Searching crystals of three elements for a crystal of given density

I looked for a crystal among 13 crystals of three elements whose density is 5.23 g/cm³ to within 0.30 g/cm³, computing one at a time with PBE in VASP 6.6.1. Each candidate's mean atomic mass is known in advance:

| candidate | mean atomic mass (u) |
|---|---|
| TiSiGe2 (P-4m2) | 55.3 |
| Li6Si2B (P-62m) | 12.1 |
| GaAgO2 (R3m) | 52.4 |
| NaSbP2 (Fd-3m) | 51.7 |
| Zr6CN3 (R3) | 60.1 |
| RuBiO3 (cubic perovskite) | 71.6 |
| Zr2CN (R-3m) | 52.1 |
| Zn6CdO7 (Imm2) | 44.0 |
| Ba3In2Sb4 (C2/m) | 125.4 |
| Al2AgS4 (I4/mmm) | 41.4 |
| Ga6BSb7 (R3m) | 91.5 |
| AlCuPt (Ima2) | 95.2 |
| Zn4PbS5 (I-4m2) | 62.9 |

For crystals of three elements, previous calculations show mean atomic mass and density mostly rising together: a higher mean atomic mass, a higher density. The choice follows from that. First candidate Zn4PbS5, result 4.59 g/cm³. Too low. A higher mean atomic mass should help, so the next candidate is Ga6BSb7, with a mean atomic mass of 91.5 u. It gives 5.37 g/cm³. That is the one, so no further candidates need to be checked.